### Which of the crystals of space group Cm had the minimum direct gap we wanted

Among 11 crystals of space group Cm, we looked for a crystal whose minimum direct gap came to 1.88 eV, to within 0.10 eV, running AM05 in VASP 6.6.1 for one candidate at a time.

Here is the mean nearest-neighbour distance for each candidate, as known from earlier calculations.

```
candidate,mean nearest-neighbour distance (Å)
SiGeN2O,1.702
HfSn3Se2S6,2.568
In2SiGeO7,1.763
AlGaO3,1.827
GaAlAs2,2.454
AlGaSe3,2.442
YAl2InN4,1.962
AlGaS3,2.292
Y2AlGa3N6,1.973
SnPb2SeS2,2.879
Ge3SnTe4,2.865
```

Earlier results for crystals of space group Cm showed that those with a larger mean nearest-neighbour distance mostly had a smaller minimum direct gap. We used that to guide the choice.

1. First up was YAl2InN4. Its minimum direct gap was 2.01 eV.
2. It was too high, so we went for a crystal with a larger mean nearest-neighbour distance. That was Y2AlGa3N6, at 1.973 Å, and it came out at 1.84 eV.

That matched the target of 1.88 eV, and the search ended after two runs.